**Finding the pressure that gives SrCoO3 (cubic perovskite) a chosen volume per atom**

Using the unnamed code with PBEsol, we search for the pressure giving SrCoO3 (cubic perovskite) a volume per atom of 10.63 Å³, within 0.02 Å³. We can run at -2, -1, 0, 0.3, 0.7, 1.5, 3, 5, 7.5 and 10 GPa only.

The first run, at 0 GPa, gives 10.71 Å³.
Next comes 5 GPa, chosen because pressure lowers the volume per atom and the value so far is too high. This run gives 10.43 Å³.
A straight line through the last two runs reaches the target at about 1.43 GPa. The nearest available setting is 1.5 GPa, which gives 10.62 Å³.
Since this falls within the tolerance, no further run is needed.